## Which of the crystals that contain titanium has the wanted formation energy

The target was a formation energy of -0.50 eV/atom, within 0.08 eV/atom, and the candidates were 9 crystals that contain titanium. I calculated them one at a time with PBEsol in VASP 6.6.1. The mean nearest-neighbour distance of each candidate was already known from earlier calculations:

```
candidate              mean nearest-neighbour distance (Å)
TiNbO4 (P-4m2)                                       1.961
TiNbWMoO8 (Pm)                                       1.956
K2TiO3 (Immm)                                        2.148
Hf2Ti2CN3 (R-3m)                                     2.183
Ti2ZnCuSi4 (P-4m2)                                   2.519
TiWGe2 (Pmm2)                                        2.647
Ti4AlSiN2 (P-6m2)                                    2.229
TiCoBi (half-Heusler)                                2.576
TiVSi2 (Pmmm)                                        2.535
```

I relied on a trend seen in earlier results for crystals that contain titanium: a larger mean nearest-neighbour distance mostly came with a higher formation energy. The search began with TiNbO4, for which I got -2.79 eV/atom. Since the value was too low, I went for TiCoBi, with a larger mean nearest-neighbour distance of 2.576 Å. It came out at -0.36 eV/atom. A linear estimate from the previous two results put the target at a mean nearest-neighbour distance near 2.541 Å. Next was TiVSi2, whose mean nearest-neighbour distance of 2.535 Å was the closest left, and it came out at -0.50 eV/atom. With this crystal inside the tolerance, the search was complete after three runs.